Selection among crystals of space group P4_2/mnm that contain oxygen by lattice parameter a

One of 12 crystals of space group P4_2/mnm that contain oxygen is to be identified whose lattice parameter a comes to 4.68 Å, within 0.02 Å. The candidates are calculated in turn with PET-OMat-S in UPET 0.3.1.

The mean atomic mass of each candidate is already known and is listed in the following table.

```json
[
  {"candidate": "Ta2ZnO6", "mean atomic mass (u)": 58.1},
  {"candidate": "SiO2", "mean atomic mass (u)": 20.0},
  {"candidate": "Fe2TeO6", "mean atomic mass (u)": 37.3},
  {"candidate": "Rh2WO6", "mean atomic mass (u)": 54.0},
  {"candidate": "MgSb2O6", "mean atomic mass (u)": 40.4},
  {"candidate": "Ta2NiO6", "mean atomic mass (u)": 57.4},
  {"candidate": "ZnO", "mean atomic mass (u)": 40.7},
  {"candidate": "Ta2PtO6", "mean atomic mass (u)": 72.6},
  {"candidate": "MnO2", "mean atomic mass (u)": 29.0},
  {"candidate": "Ta2PdO6", "mean atomic mass (u)": 62.7},
  {"candidate": "TiO2", "mean atomic mass (u)": 26.6},
  {"candidate": "Ta2FeO6", "mean atomic mass (u)": 57.1}
]
```

Earlier results for crystals of space group P4_2/mnm that contain oxygen show that those with a higher mean atomic mass mostly have a larger lattice parameter a. This guides the choice of the next candidate.

The search begins with MnO2. Its lattice parameter a is 4.46 Å. Too low a result calls for a higher mean atomic mass. The candidate MgSb2O6, at 40.4 u, gives 4.73 Å. A straight line through the two latest results reaches the target at a mean atomic mass near 38.3 u. With 37.3 u, Fe2TeO6 is the nearest remaining candidate and gives 4.68 Å. The crystal thus meets the target of 4.68 Å, and no further candidate is examined.